Calculations with PBEsol in GPAW are used to establish the thickness of a film with (110) faces that gives CdS (zinc blende) a minimum direct gap of 1.38 eV, to within 0.02 eV. Calculations are available only at the settings 6.2, 10.3, 14.4 and 18.6 Å.

The search is begun at 10.3 Å, where 1.52 eV is found.

This is too high. Since one run does not show which direction to take, a second run is made at 14.4 Å, giving 1.38 eV. Agreement with the target within the tolerance is reached, and the search is closed, two runs having been made.